### Exercise: the pressure that gives InAgBr2 (R3m) a chosen minimum direct gap

Exercise: at which pressure does the minimum direct gap of InAgBr2 (R3m) reach 1.689 eV, within 0.020 eV? Calculations with PBEsol in VASP 6.6.1 answer this. Only the settings 0, 1, 2, 3 and 4 GPa can be used for runs.

We begin at 0 GPa and obtain 1.752 eV.
An end setting was used first and its value is too high. Only one side is left to search, and 1 GPa comes next, with 1.699 eV.
This is within the tolerance, and the search stops here, after two runs.